# Finding the right strain along [100] under uniaxial stress for the uniaxial stress of CaCoO2 (P4/mmm)

For CaCoO2 (P4/mmm), we want a uniaxial stress of -1.537 GPa (within 0.300 GPa) and ask which strain along [100] under uniaxial stress gives it. Calculations with PBE in GPAW 26.7.0 were used to find out. Only the settings -1.6, -0.8, +0.8 and +1.6 % were possible for the runs.

We started at -1.6 % and got -3.102 GPa.
Our current value is too low. From physics we expect that more stretching needs more tensile stress. Following that, we chose +0.8 %, and it gave 1.339 GPa.
Drawing a straight line through the last two results puts the target near -0.75 %, so we ran the closest available setting, -0.8 %, and got -1.474 GPa.
This meets the target of -1.537 GPa within the tolerance, which ends the search.